**Volume per atom of Be2C (antifluorite) as a function of biaxial strain in the (001) plane**

The question addressed here is at which biaxial strain in the (001) plane the volume per atom of Be2C (antifluorite) comes to 6.89 Å³, allowing a deviation of 0.02 Å³. Calculations with PBEsol, run in Quantum ESPRESSO 7.5, are used to answer it. The settings available for runs are -1.6, -0.8, 0, +0.8 and +1.6 %, and each run uses exactly one of them.

The first run, at 0 %, gives 6.67 Å³. The result up to here was too low. Given that stretching a crystal usually gives it more volume, the appropriate next setting was +0.8 %, and it gave 6.78 Å³. A straight line through the last two runs reaches the target at about +1.60 %. The nearest available setting is +1.6 %, and the run there gives 6.88 Å³. This meets the target of 6.89 Å³ within the tolerance, and the search stopped after three runs in total.